Problem: find the biaxial strain in the (110) plane at which the mean nearest-neighbour distance of TaMoN (P4/nmm) reaches 2.17 Å within 0.01 Å. The mean nearest-neighbour distance is calculated with PBEsol in VASP. Only the settings -2.25, -1.5, -0.75 and 0 % can be computed.

Starting at −0.75 %, the result is 2.15 Å.

The setting 0 % is chosen next, since the value so far is too low and stretching a crystal usually moves its atoms apart. The calculation at 0 % gives 2.17 Å. This meets the target: at 0 % the value is 2.17 Å.